### Screening films that contain gallium by surface energy

Calculations with PBEsol in VASP 6.6.1 are used, one candidate at a time, to find which of 11 films that contain gallium reaches a surface energy of 1.01 J/m², allowing 0.05 J/m². Values of the mean nearest-neighbour distance from earlier calculations are available for all candidates and are shown below.

| candidate | crystal structure | film | mean nearest-neighbour distance (Å) |
|---|---|---|---|
| AlGaInAs3(11-20) | P3m1 | 8.2 Å | 2.47 |
| GaAgO2(11-20) | R-3m | 9.0 Å | 1.96 |
| AlGa2SbAs2(100) | Imm2 | 8.3 Å | 2.48 |
| Al2Ga2InSb5(11-20) | R3m | 6.6 Å | 2.67 |
| AlGa2As2P(100) | I-4m2 | 5.9 Å | 2.40 |
| GaIn2SbAs2(010) | Cm | 4.3 Å | 2.52 |
| AlGa2P2N(11-20) | P3m1 | 5.5 Å | 2.12 |
| GaN(10-10) | wurtzite | 8.3 Å | 1.87 |
| MgGaIn2(110) | I-4m2 | 8.8 Å | 3.08 |
| Ga3In2SbAs4(11-20) | R3m | 8.4 Å | 2.50 |
| Ga3AlN4(11-20) | P3m1 | 4.7 Å | 1.86 |

Earlier results for films that contain gallium show that those with a larger mean nearest-neighbour distance mostly have a lower surface energy, and this guides the choice of candidates.

Starting with GaIn2SbAs2(010), the calculation gives 0.43 J/m². Since the result lies below the target, the next candidate should have a smaller mean nearest-neighbour distance. The crystal AlGa2P2N(11-20), with 2.12 Å, gives 0.79 J/m². A linear estimate through the previous two points places the target at a mean nearest-neighbour distance near 1.88 Å. Of the untried candidates, GaN(10-10) with 1.87 Å lies closest and comes out at 1.75 J/m². By a linear estimate from the last two results, the target corresponds to a mean nearest-neighbour distance near 2.06 Å. The closest remaining candidate is GaAgO2(11-20) (1.96 Å), which yields 1.03 J/m². With this the result falls inside the tolerance, which identifies the crystal that was looked for.